# Control of the electronic permittivity of HfSnS4 (P-3m1) by way of the biaxial strain in the (0001) plane

The aim is to find the biaxial strain in the (0001) plane at which HfSnS4 (P-3m1) has an electronic permittivity of 8.439, to within 0.010. Each run uses PBE+D3(BJ) in the unnamed plane-wave code. Calculations are available only at -1.2, 0, +1.2 and +2.4 %.

A first calculation at 0 % yields 8.292. A second point is needed, as the first is too low and says nothing about the trend. At -1.2 % the value is 8.437. With the target at 8.439, the result falls within the tolerance. The search therefore stops.